### Candidate search for a specified maximum atomic spin moment among crystals that contain tellurium

Among 13 crystals that contain tellurium, a crystal with a maximum atomic spin moment of 2.1 μB, within 0.1 μB, was sought. Candidates were calculated one after another using LDA in CP2K.

Earlier calculations had already given volume per atom for every candidate. These values are listed below.

<table>
<tr><th>candidate</th><th>structure</th><th>volume per atom (Å³)</th></tr>
<tr><td>MnFeTe2</td><td>P-4m2</td><td>20.8</td></tr>
<tr><td>MnBiSbTe4</td><td>R3m</td><td>29.5</td></tr>
<tr><td>FeTe</td><td>NiAs type</td><td>16.6</td></tr>
<tr><td>TiMoTe2S2</td><td>P-6m2</td><td>20.7</td></tr>
<tr><td>MnBi2Te2S2</td><td>R3m</td><td>25.6</td></tr>
<tr><td>MnTe</td><td>NiAs type</td><td>21.5</td></tr>
<tr><td>FeCuTeSe</td><td>Pmm2</td><td>20.4</td></tr>
<tr><td>Mn5HgTe4Se2</td><td>P3m1</td><td>28.4</td></tr>
<tr><td>Fe2TeSe</td><td>P4mm</td><td>18.6</td></tr>
<tr><td>Mn3TlTe3</td><td>P6_3/m</td><td>21.6</td></tr>
<tr><td>MnCoTe</td><td>half-Heusler</td><td>15.8</td></tr>
<tr><td>MnCdTe2</td><td>R3m</td><td>31.5</td></tr>
<tr><td>CrAgTeSe</td><td>R3m</td><td>22.0</td></tr>
</table>

In earlier results for crystals that contain tellurium, a larger maximum atomic spin moment was mostly found where the volume per atom was larger. This trend guided the search.

The first candidate was CrAgTeSe, with a maximum atomic spin moment of 3.3 μB.

Being too high, the value called for a crystal with a smaller volume per atom. Fe2TeSe, at 18.6 Å³, was chosen and gave 2.1 μB.

This crystal was accepted as the one sought, which ended the search.